### Biaxial strain in the (0001) plane as a route to a target density in Ba3Nb2ZnO9 (P-3m1)

Which biaxial strain in the (0001) plane gives Ba3Nb2ZnO9 (P-3m1) a density of 6.435 g/cm³, within 0.020 g/cm³, is determined here by calculations with PET-OMat-S in UPET. Runs could be performed at -2.4, -1.2, 0, +1.2 and +2.4 % and at no other settings.

At +1.2 %, the first run yields 6.123 g/cm³. The value so far was too low. Since stretching a crystal usually lowers its density, the next run moved to -1.2 %, which gave 6.329 g/cm³. A straight line through the last two runs reaches the target at about -2.4 %. The nearest available setting is -2.4 %, which gives 6.432 g/cm³. The result falls within the tolerance, which concluded the search.